The question is which of 11 crystals that contain strontium has a formation energy of −2.78 eV/atom, within 0.10 eV/atom. To answer it, the formation energy is calculated with MACE-MPA-0 in MACE, one candidate after the other. For each candidate, the volume per atom is already available from earlier calculations.

| candidate | volume per atom (Å³) |
|---|---|
| SrZrO3 (I4/mcm) | 14.422 |
| NaSr2ClO6 (Fm-3m) | 12.157 |
| BaSr2O3 (P-3m1) | 18.896 |
| SrCo2As2 (I4/mmm) | 18.392 |
| Sr4LiMg (I422) | 43.213 |
| SrZrAl2O6 (R32) | 10.531 |
| Sr3CdPtO6 (R-3c) | 14.805 |
| SrAl2Ge2 (P-3m1) | 23.424 |
| Sr2TiSnO6 (Pmm2) | 13.128 |
| Sr2HfPbO6 (Amm2) | 15.052 |
| Sr2ZrPbO6 (Fm-3m) | 15.197 |

For crystals that contain strontium, earlier results suggest that the volume per atom and the formation energy tend to rise together. Candidates with a larger volume per atom are therefore expected to have a higher formation energy.

For SrZrAl2O6, the first candidate, the calculated formation energy is −3.13 eV/atom. To bring the value up, the search moves to a larger volume per atom. With 13.128 Å³, Sr2TiSnO6 is chosen, and it gives −2.81 eV/atom. This crystal meets the target within the tolerance, which ends the search after two runs.